**Search over share of Si replaced by Ge for a chosen mean nearest-neighbour distance in Co2PdPtSi4 (Pm)**

Aim: find the share of Si replaced by Ge at which Co2PdPtSi4 (Pm) has a mean nearest-neighbour distance of 2.368 Å, within 0.005 Å. Calculations with MACE-MPA-0 in MACE 0.3.16. Runs can be set up at 0, 25, 50, 75 and 100 %. Intermediate settings are not possible.

The first calculation, at 25 %, yields 2.348 Å. With the value too low and only one run so far, the next run is at 0 %. It gives 2.317 Å.

A linear estimate gives about 41 %. Run at 50 %, nearest possible: 2.357 Å. A straight line through the last two runs reaches the target at about 64 %. Nearest available setting 75 %: 2.382 Å. Search ended without a match. The results for 50 % and 75 %, which are neighbouring settings, lie on either side of 2.368 Å, both outside tolerance. 50 % is closest at 2.357 Å. Interpolated setting for the target: about 61 %.